Selecting a crystal by Young's modulus from crystals of space group Cmc2_1 that contain sulfur

This section looks among 8 crystals of space group Cmc2_1 that contain sulfur for one whose Young's modulus lies within 0.9 GPa of 22.6 GPa. Each candidate was calculated in turn with PBEsol in VASP.

The volume per atom of each candidate is known from earlier calculations and is listed in the following table.

```
candidate  volume per atom (Å³)
RbKS3                      27.5
CsRbS3                     31.0
CdHg2SeS2                  26.4
CsKS3                      29.5
Cs2S3                      33.1
Mg2CdSeS2                  24.3
Li2S3                      18.1
Mg3Se2S                    24.9
```

In earlier results for crystals of space group Cmc2_1 that contain sulfur, those with a larger volume per atom mostly had a lower Young's modulus. I relied on this when choosing the next candidate.

I began with Cs2S3, which gave 16.8 GPa. With the result too low, a smaller volume per atom was called for, and CsRbS3 (31.0 Å³) came next, giving 20.4 GPa. A straight line through the last two results put the target at a volume per atom of about 29.7 Å³. Of the remaining candidates, CsKS3 came nearest (29.5 Å³) and gave 22.8 GPa. Its value matches the target of 22.6 GPa within the tolerance, so this is the crystal I was looking for.